This search runs through 10 crystals of space group R3 that contain oxygen one by one. It stops at a band gap of 2.870 eV, within 0.200 eV. All calculations use r2SCAN in VASP. These calculations start from structures relaxed with PBE.

For every candidate, the mean atomic mass is already known:

```
candidate   mean atomic mass (u)
Na3TaH6O7                   21.6
BaHfMn2O6                   52.2
YCr2BiO6                    49.8
Li2ZrMoO6                   29.7
AlFeBi2O6                   59.7
Na3NbH6O7                   16.5
TiIn3O6                     48.8
GaFeSbAsO6                  41.8
Na3VH6O7                    14.0
Sc2SnPbO6                   51.2
```

Earlier results for crystals of space group R3 that contain oxygen show a trend. Those with a higher mean atomic mass mostly have a smaller band gap. This guides the choice.

The first candidate is Na3TaH6O7. Its band gap comes out at 4.903 eV. The result exceeds the target. So the search moves to a higher mean atomic mass, picking GaFeSbAsO6 (41.8 u). The result is 1.398 eV. Fitting a straight line to the last two points gives a mean atomic mass of about 33.3 u. Li2ZrMoO6, at 29.7 u, is the nearest match left. It yields 2.946 eV. This crystal meets the target of 2.870 eV. The search stops.